# A crystal with a wanted electron affinity among films that contain tellurium

Among 10 films that contain tellurium, we search for one with an electron affinity of 3.29 eV within 0.03 eV, calculating each candidate separately with PBE in GPAW. Before these calculations, all structures were relaxed with a different method, PBEsol.

The band gap of each candidate is known from earlier calculations and is listed in the table below.

| candidate | crystal structure | film | band gap (eV) |
|---|---|---|---|
| TeO2(010) | P2_12_12_1 | 9.9 Å | 2.8 |
| NaInTe2(101) | I4/mcm | 5.4 Å | 1.2 |
| SnPb3Te2Se2(100) | C2/m | 21.6 Å | 0.2 |
| Pb3TeSe2(010) | P2_1/m | 8.8 Å | 0.9 |
| HgZnTe2(11-20) | R3m | 4.4 Å | 1.8 |
| Bi3SbTe3Se3(010) | Cm | 4.2 Å | 1.3 |
| GeTe(11-20) | R3m | 4.2 Å | 0.5 |
| GeSnTe2(010) | Cm | 8.6 Å | 0.6 |
| Ru2Te3Se(010) | – | 13 Å, Se at the surface | 0.3 |
| Zn3Te2Se(10-10) | – | 11 Å, Se at the surface | 1.6 |

Among films that contain tellurium, earlier results show that the electron affinity is mostly smaller where the band gap is larger. This rule guides the search.

Starting with Ru2Te3Se(010), the calculation gives an electron affinity of 4.58 eV.

To bring the result down, the search picks a crystal with a larger band gap: HgZnTe2(11-20) (1.8 eV). It gives 3.30 eV.

That result matches the target of 3.29 eV, and the search stops after two runs.